### Selecting from films that contain cobalt by net spin moment per atom

Aim: among 13 films that contain cobalt, find one with a net spin moment per atom of 1.17 μB, within 0.04 μB. Candidates are calculated one by one with LDA (VWN) in FLEUR. The structures used here were first relaxed with PBE.

Density of states near the Fermi level of each candidate, from earlier calculations:

```
candidate        crystal structure                     film  DOS within 0.2 eV of the Fermi level (states/eV per atom)
Co4Rh(10-10)                     –  11 Å, Rh at the surface                                                      1.102
MnFe2CoNi2(001)               P2/m                    6.1 Å                                                      0.896
Co5Pt2(111)                      –  14 Å, Pt at the surface                                                      1.093
FeCo(110)                CsCl type                   12.1 Å                                                      0.748
CoRh(11-20)                   R-3m                    7.9 Å                                                      1.601
Co5Rh2(111)                      –  14 Å, Rh at the surface                                                      1.351
Fe3Co2(001)                      –   9 Å, Co at the surface                                                      1.544
Co2Pd(10-10)             CdI2 type                   11.4 Å                                                      1.141
Fe4Co(001)                  I4/mmm                   21.4 Å                                                      0.953
Co5Ni2(111)                      –  14 Å, Ni at the surface                                                      1.287
Fe2CoRh(001)                  Cmcm                    8.3 Å                                                      0.844
CoPd3(111)              Cu3Au type                    6.7 Å                                                      1.631
Co5Ir2(0001)                     –  14 Å, Ir at the surface                                                      1.100
```

The choice of candidate relies on earlier results for films that contain cobalt, in which a higher density of states near the Fermi level mostly came with a smaller net spin moment per atom.

The first candidate, Co5Ni2(111), gives 1.36 μB.

The result is too high. The next candidate is Co5Rh2(111), with a higher density of states near the Fermi level of 1.351 states/eV per atom. It gives 1.29 μB.

From a linear estimate the target lies at a density of states near the Fermi level of about 1.461 states/eV per atom. Fe3Co2(001), with 1.544 states/eV per atom, comes nearest of those left and gives 2.19 μB.

The result for Fe3Co2(001) moved away from the target, against the rule of thumb. The density of states near the Fermi level is not all that counts. A higher density of states near the Fermi level should lower the result. Candidate CoPd3(111) (1.631 states/eV per atom) gives 0.76 μB.

The last two results, joined by a straight line, place the target near a density of states near the Fermi level of 1.606 states/eV per atom. Of the remaining candidates, CoRh(11-20) (1.601 states/eV per atom) is closest. Result 1.15 μB.

That matches the target within tolerance. The search ends with this crystal.